We have 11 crystals of the CdI2 type and want the one whose volume per atom is 25.41 Å³, give or take 0.70 Å³. Each candidate is calculated separately with PBEsol in VASP.

The table below gives the known mean atomic mass of each candidate.

```
candidate  mean atomic mass (u)
WF2                        73.9
TiS2                       37.3
TiSe2                      68.6
BaSi2                      64.5
MgI2                       92.7
NbH2                       31.6
ReSb2                     143.2
NbTe2                     116.0
TiO2                       26.6
MgC2                       16.1
HfTe2                     144.6
```

A rule of thumb from earlier work on crystals of the CdI2 type: where the mean atomic mass is higher, the volume per atom is mostly larger. This guides the choice here.

First up is NbH2, with a volume per atom of 11.44 Å³. That is too low, so the next candidate should have a higher mean atomic mass: NbTe2, with 116.0 u. It gives 25.57 Å³. So this crystal is the one, found after two runs.